At which biaxial strain in the (110) plane does LiCl (rock salt) have a strain normal to the plane of 1.22 %, within 0.10 %? We answer this question with PBEsol calculations in Quantum ESPRESSO. We can only run the calculations at -2, -1, +1 and +2 %.

We start at −1 % and obtain 0.58 %.

The current value is too low, and a crystal that is stretched in a plane usually gets thinner across it. The next setting is therefore −2 %. It returns 1.21 %. Since the value is within the tolerance, the search ends.